Finding a crystal with a set formation energy among crystals that contain barium

Of 11 crystals that contain barium, we looked for one with a formation energy of -1.09 eV/atom to within 0.10 eV/atom, calculating the formation energy with LDA in VASP for one candidate at a time. The table below lists the mean nearest-neighbour distance of each candidate from earlier calculations.

\begin{tabular}{lrr}
\hline
candidate & structure & mean nearest-neighbour distance (Å) \\
\hline
BaMn2BiSb & P3m1 & 2.7343 \\
BaTaNb2O6 & Cm & 2.0579 \\
BaCaZr2O6 & Amm2 & 2.1343 \\
Ba2ScNbO6 & Fm-3m & 2.1734 \\
BaSi2 & P6/mmm & 2.7107 \\
CsBa2 & P6\_3/mmc & 4.3789 \\
Ba2Sn2Te3Se3 & Cm & 2.8646 \\
Ba2SrCaTi4O12 & Imm2 & 2.0419 \\
Ba2LaAl3O9 & P-3m1 & 2.0673 \\
BaSrZr2O6 & Imm2 & 2.1732 \\
Ba2TiPbO6 & P4/mmm & 2.1683 \\
\hline
\end{tabular}

In earlier results for crystals that contain barium, the formation energy was mostly higher when the mean nearest-neighbour distance was larger. The candidates were chosen with this in mind.

First, BaMn2BiSb was calculated and gave 0.04 eV/atom.

To bring the value down, we picked Ba2ScNbO6, with a smaller mean nearest-neighbour distance of 2.1734 Å, and obtained -3.54 eV/atom.

A straight line through the last two results put the target at a mean nearest-neighbour distance of about 2.5573 Å. Of those left, BaSi2 came nearest, at 2.7107 Å, and gave -0.41 eV/atom.

The search closed after three runs without a result. Judged by the values obtained and the rule guiding the search, the mean nearest-neighbour distance sought lay between 2.1734 Å and 2.7107 Å. None of the candidates not yet computed fell within those limits. The closest value was -0.41 eV/atom, for BaSi2.